# Search among crystals that contain fluorine for a target band gap

Which of 11 crystals that contain fluorine has a band gap of 8.663 eV, within 0.200 eV? Candidates are calculated one after another with HSE03 in the unnamed code. Structures relaxed beforehand with PBEsol were used. The candidates are listed with their known mean atomic mass.

| candidate | structure | mean atomic mass (u) |
|---|---|---|
| BaPbIClF2 | Pm | 90.8 |
| BaCa2F6 | P-3m1 | 36.8 |
| BaSrIClF2 | Pm | 70.9 |
| YSc2F9 | Cmmm | 29.2 |
| Sc2InF9 | Cmmm | 31.3 |
| YScF6 | C2 | 31.0 |
| YInF6 | P4/mmm | 39.7 |
| VAsF | Cmmm | 48.3 |
| VCuBr2F | P2/m | 58.7 |
| Ca2PbF6 | P-3m1 | 44.6 |
| CsCrF4 | P-62m | 43.5 |

The choice is guided by a trend seen in earlier results for crystals that contain fluorine: as the mean atomic mass rises, the band gap mostly falls. First, YInF6 is calculated. Its band gap is 6.527 eV. Since the value is too low, YSc2F9 is calculated next for its lower mean atomic mass of 29.2 u. The result is 8.593 eV. This matches 8.663 eV within the tolerance, so the search is concluded with this crystal.